## Finding the biaxial strain in the (001) plane that gives B6PN5 (Cm) a chosen minimum direct gap

The goal is the biaxial strain in the (001) plane at which B6PN5 (Cm) has a minimum direct gap of 2.140 eV, to within 0.008 eV. Each run uses PBE in VASP. The choice of setting is limited to -2.4, -1.2, 0, +1.2 and +2.4 %.

At −2.4 %, the result is 1.880 eV. The value from the first run is too low. That run used an extreme setting, so every remaining setting lies on one side. We try −1.2 % next and get 2.037 eV. A straight line through the last two results points to −0.4 %. The nearest setting we can use is 0 %. It gives 2.088 eV. A straight line through the last two runs reaches the target near +1.2 %. The nearest available setting is +1.2 %, which gives 2.116 eV. A linear estimate from the last two points gives about +2.2 %. We run the closest available setting, +2.4 %, and get 2.135 eV. This is within the tolerance. The search ends.